Which of 10 elemental crystals has a Young's modulus of 66 GPa, within 4 GPa? The Young's modulus is calculated for one candidate at a time with PBEsol in the unnamed plane-wave code.

For each candidate, the volume per atom is known from earlier calculations. The values follow.

| candidate | structure | volume per atom (Å³) |
|---|---|---|
| Y | P6_3/mmc | 30.831 |
| Na | I4/mmm | 36.285 |
| Si | R-3 | 17.739 |
| Ge | P6_3/mmc | 22.832 |
| Sc | hcp | 23.633 |
| Sb | bcc | 25.914 |
| V | bcc | 12.958 |
| Hf | P6/mmm | 21.383 |
| Rh | fcc | 13.500 |
| Lu | hcp | 27.523 |

Within elemental crystals, the Young's modulus is mostly lower where the volume per atom is larger. Earlier results show this trend. It guides which candidate comes next.

First candidate: Rh, with a Young's modulus of 443 GPa. Above the target. The search turns to Na, whose volume per atom is 36.285 Å³, a larger value. Its result is 8 GPa. By a straight line through the last two results, the target lies at a volume per atom of about 33.247 Å³. Among those not yet calculated, Y is closest, with 30.831 Å³. Its result is 65 GPa. That is close enough to 66 GPa. This crystal is the one looked for.